Defect formation energy of gallium vacancies: search for a set value

Question: which of the 12 gallium vacancies has a defect formation energy of 6.625 eV, within 0.200 eV? The defect formation energy is calculated with PET-OMat-S in UPET, one candidate at a time.

The outward shift of the neighbours of each candidate is known from earlier calculations:

| candidate | crystal structure | defect | mean outward shift of neighbours (Å) |
|---|---|---|---|
| AlGa2InO6 | R3 | Ga vacancy (site 2 of 2), cell of 39 atoms | 0.176 |
| GaInN2 | R3m | Ga vacancy, cell of 27 atoms | 0.342 |
| ZnGaPS | R3m | Ga vacancy, cell of 27 atoms | −0.083 |
| AlGaInP3 | P3m1 | Ga vacancy (site 1 of 2), cell of 35 atoms | −0.039 |
| Al2Ga3Sb3As2 | R3m | Ga vacancy (next to 1 As and 3 Sb), cell of 29 atoms | −0.311 |
| AlGa5Sb3P3 | P3m1 | Ga vacancy (site 4 of 5), cell of 35 atoms | 0.066 |
| Ga2InN3 | P3m1 | Ga vacancy (site 1 of 4), cell of 35 atoms | 0.323 |
| Ga3Sb2As | I-4m2 | Ga vacancy (next to 4 Sb), cell of 29 atoms | −0.368 |
| Ga3In2As3P2 | Cm | Ga vacancy (next to 2 As and 2 P), cell of 29 atoms | −0.166 |
| GaAlN2 | Cm | Ga vacancy (site 1 of 3), cell of 35 atoms | 0.154 |
| Ga2InAsP2 | Imm2 | Ga vacancy, cell of 29 atoms | −0.181 |
| Al3Ga3SbAs5 | P3m1 | Ga vacancy (next to 3 As and 1 Sb), cell of 47 atoms | −0.267 |

Earlier results for gallium vacancies show that those with a larger outward shift of the neighbours mostly have a higher defect formation energy. This guides the choice among the candidates. First candidate: the Ga vacancy in AlGa5Sb3P3, with a defect formation energy of 3.228 eV. Too low. Next candidate, larger in outward shift of the neighbours: the Ga vacancy in GaInN2 (0.342 Å), with 6.592 eV. This meets the target of 6.625 eV, so the search ends with this crystal.